Candidates come from a set of 12 sheets that contain sulfur, and r2SCAN calculations in VASP give the electron affinity of each in turn until one reaches 5.089 eV, within 0.060 eV. Before these calculations, we relax all crystal structures with r2SCAN+D3(BJ).

Earlier calculations give the band gap of each candidate, as listed below.

\begin{tabular}{lrr}
\hline
candidate & form & band gap (eV) \\
\hline
Pd3P2S8 & 2 layers & 1.879 \\
Hf3SeS5 & 2 layers & 1.447 \\
In4Se3S & 2 layers & 1.604 \\
Ga2SeS & single layer & 2.702 \\
Bi2Te2S & single layer & 1.218 \\
WMoSe2S2 & 5 layers & 1.043 \\
TiSn2S6 & single layer & 0.936 \\
HfS3 & 2 layers & 1.453 \\
HfSn2S6 & 2 layers & 1.357 \\
ZrHf2Se2S4 & 2 layers & 1.165 \\
Sn3Se4S2 & single layer & 1.243 \\
HfTiSe2S2 & single layer & 0.193 \\
\hline
\end{tabular}

The choice follows a trend in earlier results for sheets that contain sulfur: where the band gap is larger, the electron affinity is mostly smaller.

For the first candidate, HfS3, the calculation yields an electron affinity of 4.747 eV. To bring the result up toward the target, we choose a smaller band gap: ZrHf2Se2S4 with 1.165 eV, giving 5.123 eV. The search therefore ends with this crystal as the one sought.